For CdS (zinc blende), find the pressure that gives a volume per atom of 23.313 Å³, to within 0.100 Å³. You compute each setting with Stillinger-Weber in LAMMPS 22 Jul 2025. Only the settings 0, 2, 4 and 8 GPa are available for runs.

The search begins at 2 GPa, which gives 24.067 Å³. The current value is too high. From physics we know that pressure lowers the volume per atom, so 4 GPa is the sensible next choice. It yields 23.382 Å³. That meets the target within the tolerance. The search ends here, after two runs.